To find a crystal with a defect formation energy of 3.94 eV, within 0.10 eV, among 10 tantalum vacancies, we calculate the defect formation energy of the candidates one by one, with r2SCAN in the unnamed code.

Earlier calculations give the outward shift of the neighbours of each candidate, as listed below.

```json
[
  {"candidate": "Ta4GeC3", "crystal structure": "P-43m", "defect": "Ta vacancy, cell of 63 atoms", "mean outward shift of neighbours (Å)": 0.2},
  {"candidate": "TaWSe4", "crystal structure": "–", "defect": "Ta vacancy, sheet, cell of 35 atoms", "mean outward shift of neighbours (Å)": 0.1},
  {"candidate": "Ta5NbN6", "crystal structure": "Cm", "defect": "Ta vacancy (site 4 of 4), cell of 23 atoms", "mean outward shift of neighbours (Å)": 0.1},
  {"candidate": "Ta3NbN4", "crystal structure": "Cmm2", "defect": "Ta vacancy (site 1 of 2), cell of 31 atoms", "mean outward shift of neighbours (Å)": 0.1},
  {"candidate": "ZrTa4C5", "crystal structure": "C2/m", "defect": "Ta vacancy (site 1 of 2), cell of 29 atoms", "mean outward shift of neighbours (Å)": 0.1},
  {"candidate": "Ta7Nb9", "crystal structure": "Pm-3m", "defect": "Ta vacancy (site 3 of 3), cell of 31 atoms", "mean outward shift of neighbours (Å)": -0.2},
  {"candidate": "TaCo3", "crystal structure": "Cu3Au type", "defect": "Ta vacancy, cell of 31 atoms", "mean outward shift of neighbours (Å)": -0.1},
  {"candidate": "TaNbRu6", "crystal structure": "C2/m", "defect": "Ta vacancy, cell of 31 atoms", "mean outward shift of neighbours (Å)": -0.1},
  {"candidate": "Ba2NaTa3O9", "crystal structure": "P-3m1", "defect": "Ta vacancy (site 1 of 2), cell of 29 atoms", "mean outward shift of neighbours (Å)": 0.2},
  {"candidate": "LuScTa2O8", "crystal structure": "C2", "defect": "Ta vacancy (site 1 of 2), cell of 23 atoms", "mean outward shift of neighbours (Å)": 0.2}
]
```

Earlier results for tantalum vacancies show that those with a larger outward shift of the neighbours mostly have a higher defect formation energy, and this guides the choice. We start with the Ta vacancy in LuScTa2O8, which gives 17.52 eV. We are above the target, so we move to a smaller outward shift of the neighbours and take the Ta vacancy in Ta7Nb9 (-0.2 Å). The result is 2.41 eV. We are below the target, so we move to a larger outward shift of the neighbours and take the Ta vacancy in TaNbRu6 (-0.1 Å). The result is 3.88 eV. With this crystal the target of 3.94 eV is met, and the search ends after three runs.